Here we have 10 crystals of space group C2/m, and we want the one whose longitudinal speed of sound is 4.886 km/s, give or take 0.060 km/s. The longitudinal speed of sound of each candidate gets calculated with PET-MAD-S 1.6 in UPET, one after the other.

So we start from what earlier calculations give for the mean nearest-neighbour distance of each candidate:

| candidate | mean nearest-neighbour distance (Å) |
|---|---|
| WMo3N4 | 2.1568 |
| Ta2I | 2.7494 |
| Pb5SeS4 | 2.9923 |
| Ta2Cl | 2.6170 |
| Pb2SeS | 3.0185 |
| Li3Os4Si3 | 2.4181 |
| Ta2Br | 2.6922 |
| Pb5Te4Se | 3.1963 |
| Na3ClF2 | 2.3624 |
| CuAu2Sn3 | 2.7063 |

We can lean on earlier results here. For crystals of space group C2/m, a larger mean nearest-neighbour distance mostly comes with a lower longitudinal speed of sound. Starting with Ta2I, we get a longitudinal speed of sound of 3.875 km/s. This undershoots. The search turns to Li3Os4Si3, whose mean nearest-neighbour distance is smaller at 2.4181 Å. The result is 4.887 km/s. So the search is over, since this crystal is the one being looked for.